The aim is to find the biaxial strain in the (10-10) plane at which the strain normal to the plane of Si4Sn (R-3m) reaches -1.81 %, within 0.20 %. Calculations with GFN1-xTB in tblite answer this. Each calculation must use one of the settings -2.4, -1.2, +1.2 and +2.4 %. Settings outside this list are not available.

A first calculation is made at -2.4 %. It yields 1.97 %. It is known that a crystal that is stretched in a plane usually gets thinner across it. With the current value too high, this fixes the side on which the next setting lies. The run at +1.2 % gave -0.89 %. A linear estimate puts the target at roughly +2.4 %. The nearest setting, +2.4 %, gives -1.77 %. This value is within the tolerance. The search ends after three runs.